We want to find, among 15 films with (001) faces, a crystal with an ionisation energy of 7.37 eV, allowing 0.10 eV either way. The ionisation energy is calculated for one candidate after another with HSE06@PBE in GPAW 26.7.0. The structures used here were relaxed beforehand with PBEsol, another method. Earlier calculations give the band gap for every candidate, as shown in the following table.

```
candidate      crystal structure                     film  band gap (eV)
SiGeN2O(001)                P2_1                    9.6 Å           4.14
YNbO4(001)                  P2/c                    5.3 Å           6.08
GaCl2(001)                  Pnna                    9.5 Å           4.86
ZnO(001)               rock salt                   12.8 Å           2.55
Si(001)                  diamond         14.9 Å, H-capped           1.59
ZrS2(001)                 P2_1/c                    9.3 Å           2.06
Al2Si2O7(001)               C2/c                    4.4 Å           5.57
Si2GeN4(001)              P2_1/m                   13.6 Å           4.45
CaO(001)               rock salt                   11.9 Å           4.33
LiI(001)                       –  15 Å, Li at the surface           5.20
Ge2PbSe3(001)                  –   9 Å, Ge at the surface           1.09
GeO2(001)                   Pbcn                    4.8 Å           5.30
Li2HIO(001)                 Pnma                   13.0 Å           4.82
RbAuTe(001)                 Pmma                   14.4 Å           1.46
HfO2(001)               I4_1/amd                    7.8 Å           5.51
```

Earlier results tell us something helpful about films with (001) faces: those with a larger band gap mostly have a higher ionisation energy. We let this guide the search. The first candidate is GaCl2(001), and its ionisation energy comes out as 7.62 eV. Too high. The next candidate should have a smaller band gap, so we take Si2GeN4(001), at 4.45 eV, and get 8.04 eV. The result for Si2GeN4(001) moved away from the target, against the rule of thumb. So the band gap is not all that counts, and we go on with the search. To bring the value down toward the target, we try SiGeN2O(001), with a smaller band gap of 4.14 eV. The result is 7.44 eV. This is within the tolerance of the target, so this crystal is the one we were looking for.